This section determines the biaxial strain in its plane for which GaIn3Se3S (single layer) attains a maximum zone-centre phonon frequency without LO shift of 303 cm⁻¹, to within 1 cm⁻¹, using r2SCAN calculations in the unnamed code. It should be kept in mind that the runs are restricted to the settings -1.5, -0.75, 0, +0.75 and +1.5 %.

At 0 %, the first run gives a value of 299 cm⁻¹. This falls short of the target. To learn which way the setting has to go, a second run is made at +0.75 %, giving 294 cm⁻¹.

By a linear estimate from the two most recent runs, the target lies at about -0.60 %. The calculation at the nearest available setting, -0.75 %, gives 303 cm⁻¹. This result lies close enough to the target, so no further runs are needed.

The following table gathers the runs described above and gives them in the order in which they were done.

| strain (%) | max. phonon at Γ, no LO shift (cm⁻¹) |
|---|---|
| 0 | 299 |
| 0.75 | 294 |
| -0.75 | 303 |